Runs with PBE in the unnamed plane-wave code are used to find the pressure at which TiN (rock salt) has a density of 5.65 g/cm³, to within 0.03 g/cm³. Calculations are available only at the following settings: -2, -1, 0, 0.9, 2.1, 4.5, 9, 15, 22.5 and 30 GPa.

The first setting tried is 0 GPa, and the value there is 5.37 g/cm³.

The next run uses 0.9 GPa and gives 5.38 g/cm³. This choice follows from the value so far being too low, since pressure raises the density.

A linear estimate from the last two runs puts the target at about 25.20 GPa. The closest setting available is 22.5 GPa, and it gives 5.75 g/cm³.

On a straight line through the two latest runs, the target falls at about 16.66 GPa. At 15 GPa, the nearest setting, the value is 5.63 g/cm³.

The result agrees with the target of 5.65 g/cm³ within the tolerance, so the search stops here.